The task: find the strain along a shortest lattice vector under uniaxial stress at which GeSnSe2S2 (single layer) has a mean nearest-neighbour distance of 2.5183 Å, give or take 0.0004 Å. Calculations with r2SCAN, run in GPAW 26.7.0, will answer it. Keep in mind that runs can only be done at the following settings: -2, -1, 0, +1 and +2 %.

At +2 %, the first run comes out at 2.5204 Å. So far the value is too high. Since stretching a crystal usually moves its atoms apart, the next setting should lie on the side this points to, so we try 0 %. It gives 2.5166 Å. From the last two runs, a linear estimate puts the target at roughly +0.9 %. We take +1 %, the nearest available setting, and obtain 2.5186 Å. We are now within the tolerance, which ends the search after three runs.